Zn4Te3Se (R3m): setting the volume per atom with the share of Te replaced by S

The question here is at which share of Te replaced by S the volume per atom of Zn4Te3Se (R3m) reaches 27.410 Å³, within 0.400 Å³. We answer it with PBE calculations in SIESTA. The available settings are limited to 0, 16.7, 50, 83.3 and 100 %.

Our first try is at 100 %, which gives 21.361 Å³. The value from the first run, made at one end of the range of settings, is too low. The remaining candidates all lie on one side of it. Taking 83.3 % next, we get 22.564 Å³. From a straight line through the previous two runs, the estimate is about 16 %. The next run is at 16.7 %, as near to it as we can get, giving 27.470 Å³. This is close enough to the target, and no further runs are needed.

Here is a summary of all the runs above, kept in the order in which they were carried out.

```
share replaced (%)  volume per atom (Å³)
100                               21.361
83.3                              22.564
16.7                              27.470
```